The target was a surface energy of 1.3 J/m², within 0.1 J/m². The candidates were 15 films with (11-20) faces. I calculated one at a time, with PET-OMAD-S in UPET 0.3.1.

Below is what earlier calculations give for the mean nearest-neighbour distance of each candidate.

| candidate | crystal structure | film | mean nearest-neighbour distance (Å) |
|---|---|---|---|
| SnPb4Se5(11-20) | R-3m | 6.6 Å | 2.81 |
| ZnGeSeC(11-20) | R3m | 5.3 Å | 1.98 |
| AgSbTe2(11-20) | R-3m | 8.6 Å | 2.81 |
| SnPbSeS(11-20) | R3m | 8.4 Å | 2.70 |
| Nb4PC2S(11-20) | P-6m2 | 8.3 Å | 2.23 |
| HgSe(11-20) | wurtzite | 6.5 Å | 2.59 |
| Ga2SbAs(11-20) | P3m1 | 4.2 Å | 2.46 |
| ZnGeAsP(11-20) | R3m | 7.8 Å | 2.31 |
| ScGaO3(11-20) | R3c | 7.7 Å | 1.90 |
| LuYO3(11-20) | P-3m1 | 3.6 Å | 2.10 |
| CsCd4P3(11-20) | R-3m | 10.9 Å | 2.69 |
| AlAg(11-20) | R-3m | 7.3 Å | 2.71 |
| Si3Ge4C(11-20) | P3m1 | 7.6 Å | 2.21 |
| GaIn2Te2Se(11-20) | P3m1 | 6.3 Å | 2.78 |
| BaCuP(11-20) | P6_3/mmc | 4.2 Å | 2.48 |

Among films with (11-20) faces, a larger mean nearest-neighbour distance mostly goes with a lower surface energy. That guides the choice here. I started with ZnGeAsP(11-20), which gave 0.7 J/m². That is too low, so I picked a crystal with a smaller mean nearest-neighbour distance: ZnGeSeC(11-20), at 1.98 Å. It gave 0.6 J/m². The result for ZnGeSeC(11-20) moved away from the target, against the rule of thumb. So mean nearest-neighbour distance isn't all that counts. I carried on with the search. To bring the value up, the next choice has a smaller mean nearest-neighbour distance: ScGaO3(11-20), at 1.90 Å, giving 1.3 J/m². This one fits, so I stopped here.